I look for the biaxial strain in the (001) plane at which the volume per atom of Ga2AsP (P-4m2) comes to 20.614 Å³, within 0.080 Å³, using PET-OMat-S+D3(BJ) in UPET. I can give results for -4.5, -3, -1.5 and 0 % only, since these are the settings at which runs are possible.

At -1.5 %, the first result is 21.160 Å³. The value so far is too high. Since stretching a crystal usually gives it more volume, I moved to -4.5 %, which gave 20.388 Å³.

The last two runs, joined by a straight line, point to about -3.6 %. I take -3 % as the nearest setting and obtain 20.777 Å³. Between -4.5 % and -3 % there is no further setting to try, and the target of 20.614 Å³ lies between their results. Neither result is within the tolerance, so I report the closer one, -3 %, with 20.777 Å³. Linear interpolation suggests the target would be reached at about -3.6 %.

The following table gives every run from the steps above, listed in the order I ran them.

| strain (%) | volume per atom (Å³) |
|---|---|
| -1.5 | 21.160 |
| -4.5 | 20.388 |
| -3 | 20.777 |